Among 10 crystals that contain boron I want to find one with a mean nearest-neighbour distance of 2.26 Å, within 0.02 Å. The mean nearest-neighbour distance is computed with PBEsol in GPAW for one candidate after another. For every candidate the mean atomic mass is known in advance, as the following table shows.

| candidate | structure | mean atomic mass (u) |
|---|---|---|
| Na2AlBC2 | P-6m2 | 17.97 |
| NbVB4 | Immm | 31.18 |
| MnFeB2 | Pmc2_1 | 33.10 |
| LiBSe2 | Cm | 43.92 |
| AlBSb2 | R3m | 70.33 |
| AlBP2 | R3m | 24.93 |
| Sc3PbB | Pm-3m | 70.58 |
| AlBAs2 | R3m | 46.91 |
| AlB3Sb3As | R3m | 62.45 |
| Hg3Ge3B2C2 | P-6m2 | 86.53 |

For crystals that contain boron, I know from earlier results that the mean nearest-neighbour distance mostly rises with the mean atomic mass. Where I need a larger mean nearest-neighbour distance, I pick a candidate whose mean atomic mass is higher.

1. To begin, I calculate AlBP2 and obtain a mean nearest-neighbour distance of 2.08 Å.
2. The result is too low. The next candidate should have a higher mean atomic mass, so I take AlBAs2, with 46.91 u, and obtain 2.18 Å.
3. A linear estimate from the last two runs gives a mean atomic mass of about 64.49 u. The closest candidate still available is AlB3Sb3As, at 62.45 u, and it comes out at 2.25 Å.

This is close enough to the target of 2.26 Å, so I stop here with this crystal after three runs.